We want the share of Sn replaced by Ge that brings the density of Si3Sn (Fmm2) to 3.397 g/cm³, allowing 0.020 g/cm³ either way. Calculations with r2SCAN in the unnamed code settle this. The settings we can compute are limited to 0, 33.3, 66.7 and 100 %.

Our first run is at 66.7 % and gives 3.140 g/cm³. This is below the target, and one point is not enough to show which way to move. A second run at 100 % gives 2.976 g/cm³.

Drawing a straight line through the last two results puts the target at about 15 %. We run at 0 %, the closest setting available, and get 3.408 g/cm³. This meets the target of 3.397 g/cm³ within the tolerance, so no further runs are needed.